## Finding a target mean nearest-neighbour distance among crystals that contain tantalum

Candidates are 12 crystals that contain tantalum. Want mean nearest-neighbour distance at 1.742 Å, within 0.030 Å. PBEsol in VASP 6.6.1, one at a time. Each candidate's mean atomic mass is already available. Here it is.

| candidate | mean atomic mass (u) |
|---|---|
| TaAg (Cmmm) | 144 |
| TaVO5 (P4/nmm) | 45 |
| TiTa2VO8 (P2/m) | 49 |
| LaTaO4 (Cmc2_1) | 64 |
| Zr2TaNbN4 (P-6m2) | 64 |
| Ba2TaSnO6 (P4/mmm) | 67 |
| TaPd3 (I4/mmm) | 125 |
| TaWMo4 (Cmmm) | 125 |
| ZrTaAlC (P-3m1) | 78 |
| Ta2O5 (C2/c) | 63 |
| Ta6GaPb (Pm-3) | 170 |
| TaCrS4 (Cmmm) | 60 |

For crystals that contain tantalum, a higher mean atomic mass mostly goes with a larger mean nearest-neighbour distance. That is from earlier results. We use it to pick the next candidate.

1. Run 1 is LaTaO4. Its mean nearest-neighbour distance comes out at 2.021 Å.
2. The value is too high. With a lower mean atomic mass of 45 u, TaVO5 is next and gives 1.746 Å.

This is the one. We stop here.